The change in volume per atom across point defects in crystals that contain arsenic and the search for a chosen value

Among 9 point defects in crystals that contain arsenic, the search is for a crystal with a change in volume per atom of 1.148 %, within 0.200 %, and the candidates are taken one by one and calculated with SevenNet-l3i5 using SevenNet 0.13.0. Previous calculations supply the distance to the site's neighbours of all candidates considered here, which are listed in the following table.

| candidate | crystal structure | defect | mean distance to neighbours (Å) |
|---|---|---|---|
| Ga5InAs6 | Pmm2 | Si-doped, cell of 24 atoms | 2.4393 |
| Ga2AsN | P3m1 | S-doped, cell of 32 atoms | 2.4618 |
| AlInAsP | R3m | Ge-doped, cell of 32 atoms | 2.5710 |
| In2AsN | P3m1 | S-doped, cell of 36 atoms | 2.6905 |
| GaAs | wurtzite | Ni-doped, cell of 36 atoms | 2.3039 |
| Ga2InAsP2 | P3m1 | N-doped, cell of 24 atoms | 2.1103 |
| Al2Ga3As5 | R3m | Zn-doped, cell of 30 atoms | 2.4825 |
| GaInAs2 | P3m1 | Al-doped, cell of 36 atoms | 2.5277 |
| BAs | zinc blende | Sn-doped, cell of 54 atoms | 2.2455 |

Previous results for point defects in crystals that contain arsenic suggest a common trend: where the distance to the site's neighbours is larger, the change in volume per atom is mostly larger as well, and the search draws on this.

For the first candidate, S-doped In2AsN, the result is 3.566 %. Because the value exceeds the target, Al-doped GaInAs2 is tried next, since its distance to the site's neighbours of 2.5277 Å is smaller. It returns -0.130 %. A linear estimate from the two latest results gives a distance to the site's neighbours of about 2.5840 Å for the target, and Ge-doped AlInAsP, which at 2.5710 Å comes nearest among the remaining crystals, gives 1.045 %. This crystal is therefore the one that was sought, and the search ends here.